The search covers 11 films with (001) faces. The goal is an ionisation energy of 6.78 eV within 0.08 eV, calculated for each candidate in turn with PBE in GPAW 26.7.0. Previous calculations supply the band gap of all candidates, listed below.

```json
[
  {"candidate": "ScTaO4(001)", "crystal structure": "P2/c", "film": "5.2 Å", "band gap (eV)": 2.96},
  {"candidate": "Si3Ge(001)", "crystal structure": "P2/m", "film": "20.3 Å, H-capped", "band gap (eV)": 0.58},
  {"candidate": "NaMnF4(001)", "crystal structure": "P2_1/c", "film": "11.2 Å", "band gap (eV)": 1.53},
  {"candidate": "Si2SnO6(001)", "crystal structure": "C2/c", "film": "5.1 Å", "band gap (eV)": 1.86},
  {"candidate": "CsAlBr4(001)", "crystal structure": "Pnma", "film": "10.3 Å", "band gap (eV)": 4.30},
  {"candidate": "AlPO4(001)", "crystal structure": "P2_1", "film": "4.5 Å", "band gap (eV)": 5.50},
  {"candidate": "PtSnSe(001)", "crystal structure": "P2_13", "film": "9.5 Å", "band gap (eV)": 0.43},
  {"candidate": "ZrTiO4(001)", "crystal structure": "P2/c", "film": "7.7 Å", "band gap (eV)": 2.47},
  {"candidate": "ZnO(001)", "crystal structure": "rock salt", "film": "8.7 Å", "band gap (eV)": 0.71},
  {"candidate": "BiSeCl(001)", "crystal structure": "Pnma", "film": "15.6 Å", "band gap (eV)": 1.63},
  {"candidate": "ZrO2(001)", "crystal structure": "P2_1/c", "film": "5.3 Å", "band gap (eV)": 3.91}
]
```

Among films with (001) faces, those with a larger band gap mostly have a higher ionisation energy in earlier results, and this guides our choice.

The search begins with CsAlBr4(001). The calculation yields an ionisation energy of 6.96 eV.

Too high, so you choose ZrO2(001), whose band gap is smaller at 3.91 eV. The calculation gives 7.04 eV.

Contrary to the rule, ZrO2(001) moves away from the target. So the band gap is only part of the picture, and the search goes on. Since the value exceeds the target, ScTaO4(001) comes next, with a smaller band gap of 2.96 eV. It gives 6.83 eV.

The value is close enough to 6.78 eV, so this crystal is the answer.